## Reaching a target strain normal to the plane in HfMo2O8 (C2/c) by adjusting the biaxial strain in the (001) plane

The question is at which biaxial strain in the (001) plane the strain normal to the plane of HfMo2O8 (C2/c) reaches -0.727 %, within 0.200 %. Calculations with SevenNet-0 in SevenNet are used to answer it. The accessible settings are limited to -2, -1, +1 and +2 %.

The search begins at -1 %, which yields 0.828 %.

So far the value is too high. The relevant fact is that a crystal that is stretched in a plane usually gets thinner across it. Accordingly, +2 % is tried next. Its result is -1.584 %.

Drawing a straight line through the two latest points places the target near +0.9 %. The run is made at +1 %, the nearest available setting, and gives -0.797 %.

With this value the target is reached within the tolerance. The search is complete.